Runs with PET-MAD-S 1.6 in UPET were made to find the strain along [0001] under uniaxial stress at which MoN (NiAs type) had a uniaxial stress of 9.5 GPa, within 1.0 GPa. The workflow allowed runs at -2.4, -1.2, +1.2 and +2.4 % and at no other settings.

Starting at +1.2 %, the calculated value was 4.4 GPa.

Because more stretching needs more tensile stress, a result that was too low indicated which side to search next. The workflow ran +2.4 % and obtained 9.6 GPa.

This was within the tolerance of the target, and the search ended after two runs.

Between the runs made, the value of exactly 9.5 GPa corresponded to about +2.38 %.